At which pressure does the band gap of W2Mo2Se5S3 (P3m1) come to 0.313 eV, within 0.020 eV? We answer this with PBE+D3(BJ) calculations in VASP. Calculations are available only at 0, 2, 4, 6 and 8 GPa.

At 0 GPa, the first calculation yields 0.608 eV. The first run sat at the edge of the available settings and exceeded the target. The search therefore moved inward to 2 GPa, where the result was 0.490 eV. We continue in the same direction to 4 GPa, since the previous step did not go far enough. This gives 0.399 eV. From the last two runs, a linear estimate puts the target at about 5.9 GPa. The closest available setting is 6 GPa, which gives 0.320 eV. This result lies within the tolerance, which ends the search after four runs.